For Cd3Ge3B2C2 (P-6m2), which pressure gives a lattice parameter c of 13.5993 Å? A result within 0.0200 Å counts. We find out with PBEsol in VASP 6.6.1. Only a fixed set of settings can be run: 0, 1.5, 3, 4.5 and 6 GPa.

At 4.5 GPa, the first run gives 13.4175 Å.
With the value too low, we look to what we know: pressure usually shortens the lattice parameters. This points to 3 GPa, which gives 13.5013 Å.
Using a straight line through the last two runs, we expect the target near 1.2 GPa. The closest setting is 1.5 GPa, and it gives 13.5943 Å.
That is within the tolerance, so the search stops here.